Which of 12 crystals of four elements has a minimum direct gap of 4.973 eV, within 0.100 eV? The minimum direct gap is calculated with GLLB-SC in GPAW 26.7.0, one candidate at a time. The geometries come from an earlier relaxation with PBE. Already available for all candidates is the mean atomic mass:

| candidate | mean atomic mass (u) |
|---|---|
| NbAlPb2O6 (P4/mmm) | 63.03 |
| SrMgTeSe (R3m) | 79.62 |
| Sr2TiSnO6 (I4/m) | 43.78 |
| HfTiPb2S6 (Pmm2) | 83.31 |
| Cs2SnICl5 (I4mm) | 76.52 |
| Zn2CdSeS2 (Imm2) | 64.38 |
| ZrHf2TiO8 (Cm) | 52.01 |
| ZnGeAsP (I2_12_12_1) | 60.98 |
| Sr2MgWO6 (I4/m) | 47.94 |
| HfTl2As2S6 (P-3) | 84.50 |
| ZrSiGeO6 (P2) | 31.99 |
| SrLi2Nb2O7 (Cmcm) | 33.28 |

Guide: for crystals of four elements, earlier results show a smaller minimum direct gap mostly where the mean atomic mass is higher.

The first run, for ZnGeAsP, gives 1.066 eV.

Below the target, so a lower mean atomic mass is needed: ZrSiGeO6, at 31.99 u, gives 8.253 eV.

By a straight line through the last two results, the target lies at a mean atomic mass of about 45.22 u, so Sr2TiSnO6 (43.78 u) is next: 5.008 eV.

This matches 4.973 eV within the tolerance, so this crystal is the one looked for.